The question is which share of Al replaced by Ga brings the volume per atom of Al2O3 (C2/m) to 9.76 Å³, within 0.05 Å³. It is answered by PET-OMAD-S calculations carried out with UPET 0.3.1. Runs are available at 0, 25, 50, 75 and 100 % and at no intermediate or further settings.

The first run, at 0 %, gives 9.44 Å³.

The first run used a setting at one end of the available range, and the result was too low. Only settings on one side are therefore left, and 25 % was run next. It gave 9.67 Å³.

Since the value moved toward the target but did not reach it, the next run is at 75 %, further in the same direction. It gives 10.23 Å³.

The target lies between the results at 25 % and 75 %, so the next run is at 50 %, between them. It gives 9.90 Å³.

The target of 9.76 Å³ lies between the results for 25 % and 50 %, which are neighbouring settings, but neither result is within the tolerance. The closest is 25 %, with 9.67 Å³. A straight line between the two results reaches the target at about 35 %.